**Screening crystals of two elements by density**

We search 13 crystals of two elements for a density of 6.86 g/cm³, within 0.40 g/cm³, using PBE calculations in VASP, one candidate after another. Known in advance is the mean atomic mass of each candidate, as listed here:

```
candidate   structure  mean atomic mass (u)
Si3C           P6/mmm                    24
Si4S            Im-3m                    29
W4Sn            F-43m                   171
Y4Pb3           Pm-3m                   140
ZrH             P-3m1                    46
WTe4            F-43m                   139
Tl2Ru            R-3m                   170
Ir4Ru        P6_3/mmc                   174
FeSi        rock salt                    42
SiP2           I4/mcm                    30
B3C          P6_3/mcm                    11
TiO2             I4/m                    27
Rb3H       Cu3Au type                    64
```

Earlier results for crystals of two elements show that those with a higher mean atomic mass mostly have a higher density, and this guides the choice.

We start with Si3C. Its density comes out as 3.17 g/cm³. Since the result is too low, we pick a crystal with a higher mean atomic mass, namely ZrH (46 u), and get 5.91 g/cm³. Next, a linear estimate from the last two results gives a mean atomic mass of about 54 u, so Rb3H (64 u) is calculated. It gives 1.78 g/cm³. Contrary to the rule of thumb, the result for Rb3H lies further from the target, which shows that mean atomic mass is not all that matters. We carry on. Since the result is too low, we pick a crystal with a higher mean atomic mass, namely WTe4 (139 u), and get 6.97 g/cm³. This crystal matches the target of 6.86 g/cm³ within the tolerance, so it is the one we were looking for.